A search among crystals of space group Cmmm for a given longitudinal speed of sound

The target is a longitudinal speed of sound of 5.3 km/s, within 0.1 km/s. There are 15 crystals of space group Cmmm to choose from. Each is calculated in turn with MACE-MPA-0 in MACE.

For each candidate, earlier calculations provide the volume per atom. These values are given in the table.

<table>
<tr><th>candidate</th><th>volume per atom (Å³)</th></tr>
<tr><td>HfTiN</td><td>14.0</td></tr>
<tr><td>Al6NiPt2Ru3</td><td>13.6</td></tr>
<tr><td>MnFeNiPt</td><td>13.1</td></tr>
<tr><td>Fe7Pt</td><td>12.5</td></tr>
<tr><td>Cu5Pt</td><td>12.7</td></tr>
<tr><td>KLiTa2S6</td><td>21.8</td></tr>
<tr><td>ZrW</td><td>18.8</td></tr>
<tr><td>VW3Si8</td><td>13.4</td></tr>
<tr><td>NbCrO4</td><td>11.3</td></tr>
<tr><td>TaCr</td><td>15.0</td></tr>
<tr><td>ZrGe3O8</td><td>10.6</td></tr>
<tr><td>NbAlO4</td><td>10.7</td></tr>
<tr><td>Hf3TiSi4</td><td>18.3</td></tr>
<tr><td>ZrFeH2</td><td>9.0</td></tr>
<tr><td>MnFePdPt</td><td>14.6</td></tr>
</table>

We choose candidates using a trend in earlier results for crystals of space group Cmmm. In these, the longitudinal speed of sound is mostly lower when the volume per atom is larger.

The first candidate is KLiTa2S6. Its longitudinal speed of sound comes out at 5.0 km/s. This is too low, so the next candidate has a smaller volume per atom: ZrW, with 18.8 Å³. It gives 4.6 km/s. The result for ZrW moved away from the target, against the rule of thumb. So the volume per atom is not all that counts. The search goes on. Since the value is too low, we move to a smaller volume per atom. The candidate is Hf3TiSi4 (18.3 Å³), which gives 4.7 km/s. The result is below the target. The next choice is TaCr, with a smaller volume per atom of 15.0 Å³. It gives 5.3 km/s. This crystal is the one we looked for. The search ends here.